**Picking one of the crystals of space group P3m1 that contain oxygen by its transverse speed of sound**

Which of 9 crystals of space group P3m1 that contain oxygen has a transverse speed of sound of 2.599 km/s, within 0.010 km/s? The transverse speed of sound is computed one candidate at a time with rigid-ion Morse in LAMMPS 22 Jul 2025. The mean atomic mass is already known for each candidate:

| candidate | mean atomic mass (u) |
|---|---|
| Zn4SiGeO8 | 35 |
| Mg3Co5O8 | 31 |
| MnZnO2 | 38 |
| MnZn5O6 | 40 |
| ZnCoO2 | 39 |
| MgCo2O3 | 32 |
| MgCoO2 | 29 |
| Mg4TiSiO8 | 22 |
| MgCo7O8 | 35 |

The choice uses a trend from earlier results for crystals of space group P3m1 that contain oxygen: where the mean atomic mass is higher, the transverse speed of sound is mostly lower.

Starting with MnZnO2: 2.313 km/s. As the value fell short of the target, Zn4SiGeO8, whose mean atomic mass is lower at 35 u, was calculated next and gave 2.602 km/s. It matches 2.599 km/s, which ends the search after two runs.